It was to be found which of 9 crystals of space group Cm reaches a volume per atom of 29.2 Å³, within 0.5 Å³. For this, the candidates were calculated one at a time with vdW-DF-cx, using SIESTA.

The candidates are listed below together with their mean atomic mass, known from before.

| candidate | mean atomic mass (u) |
|---|---|
| ReMoS4 | 68.40 |
| GaInSbN | 80.08 |
| AlGa2SbAs2 | 73.01 |
| WMoAs2P2 | 81.93 |
| TaMo3TeS7 | 68.40 |
| GeSnSe2 | 87.32 |
| GaInSbAs | 95.31 |
| Al2Ga2Sb3As | 79.20 |
| GaSb3Te4Se2 | 110.33 |

The candidates were chosen with the help of earlier results for crystals of space group Cm, in which a higher mean atomic mass mostly goes together with a larger volume per atom.

A value of 25.5 Å³ was obtained for AlGa2SbAs2, the first candidate.

To bring the result up, WMoAs2P2 was taken next, as its mean atomic mass of 81.93 u is higher. It gave 16.0 Å³.

The rule of thumb did not hold for WMoAs2P2: its result lies further from the target. So more than the mean atomic mass counts, and further candidates were calculated. To bring the result up, GaSb3Te4Se2 was taken next, as its mean atomic mass of 110.33 u is higher. It gave 29.8 Å³.

To bring the result down, GaInSbAs was taken next, as its mean atomic mass of 95.31 u is lower. It gave 29.3 Å³.

The target of 29.2 Å³ is met within the tolerance, so this crystal is the one that was sought.